### Searching crystals of four elements for a wanted formation energy

We search 13 crystals of four elements for a formation energy of −0.9088 eV/atom, within 0.0800 eV/atom. Each candidate needs its own calculation. These use revPBE in SIESTA. Previous calculations provide the mean nearest-neighbour distance for all candidates. They are listed in the following table.

| candidate | structure | mean nearest-neighbour distance (Å) |
|---|---|---|
| TiZn2Ni2Au | P4mm | 2.5874 |
| Zn2Cd4TeS5 | P3m1 | 2.5016 |
| LaCuSbCl | R3m | 2.5287 |
| LaTaGe2O8 | I-4m2 | 1.8835 |
| Hg4TeSeS2 | Cm | 2.6341 |
| LaCuPCl | R3m | 2.3590 |
| ZrTi2Pb3O9 | P4/mmm | 2.1608 |
| Zr3Ti4MoSi8 | Pmm2 | 2.6258 |
| TiAlCoIr | Pmmm | 2.6194 |
| Mg3ZnCd2O6 | C2/m | 2.1693 |
| SrYIr4C4 | F222 | 2.1874 |
| Ni2PtRuSi4 | Pm | 2.3714 |
| LaCuAsCl | R3m | 2.4286 |

Among crystals of four elements, a larger mean nearest-neighbour distance mostly goes with a higher formation energy. This is known from earlier results. It guides the choice of candidates. First comes TiAlCoIr. The calculated formation energy is −0.7006 eV/atom. The last result is too high. We therefore try TiZn2Ni2Au, whose mean nearest-neighbour distance of 2.5874 Å is smaller. This gives −0.3123 eV/atom. Against the rule of thumb, TiZn2Ni2Au moved the result away from the target. So the mean nearest-neighbour distance does not explain everything. The search continues. We are above the target. Next is LaCuAsCl, with a smaller mean nearest-neighbour distance of 2.4286 Å. Its result is −0.8650 eV/atom. The result is close enough to the target. This crystal is the answer.